**Looking through crystals of space group R-3m for a given maximum zone-centre phonon frequency without LO shift**

Among 11 crystals of space group R-3m, which one has a maximum zone-centre phonon frequency without LO shift of 614.7 cm⁻¹ to within 20.0 cm⁻¹? We calculate the maximum zone-centre phonon frequency without LO shift with PBEsol in Quantum ESPRESSO, taking one candidate at a time. Earlier calculations provide the mean nearest-neighbour distance of every candidate. These values are collected in the following table.

| candidate | mean nearest-neighbour distance (Å) |
|---|---|
| AlInCu2O4 | 1.891 |
| Cs2CdS2O6 | 1.899 |
| Pd | 2.738 |
| CaHfN2 | 2.287 |
| InAgO2 | 2.093 |
| Li5NCl2 | 2.178 |
| CoAgO2 | 2.074 |
| LiInS2 | 2.627 |
| Cs2HgS2O6 | 1.909 |
| Cs2ZnS2O6 | 1.875 |
| InCuO2 | 1.911 |

For crystals of space group R-3m, earlier results indicate that the maximum zone-centre phonon frequency without LO shift is mostly lower where the mean nearest-neighbour distance is larger. The choice of candidates follows this trend. The search opens with Cs2ZnS2O6, which gives 920.4 cm⁻¹. Too high. Following the rule of thumb, we move to a larger mean nearest-neighbour distance and calculate CaHfN2 (2.287 Å), which gives 618.6 cm⁻¹. This is close enough to the target of 614.7 cm⁻¹, so this is the crystal we set out to find.